## Tuning the band gap of ZrPtS4 (P2/m) through the biaxial strain in the (100) plane

Using LDA (VWN) in FLEUR MaX-R8.1, we look for the biaxial strain in the (100) plane that brings the band gap of ZrPtS4 (P2/m) to 0.34 eV, within 0.02 eV. The starting point is a set of structures relaxed with PBE+D3(BJ), a different method from the one behind these results. What we have to work with is a fixed set of settings, namely -4.5, -3, -1.5 and 0 %.

The first run is at 0 %, and it comes out at 0.48 eV.

The first run lay at the limit of the available settings, and its value is too high. Of the settings left, −3 % is taken next. The result is 0.35 eV.

That is close enough, and with two runs made the search is finished.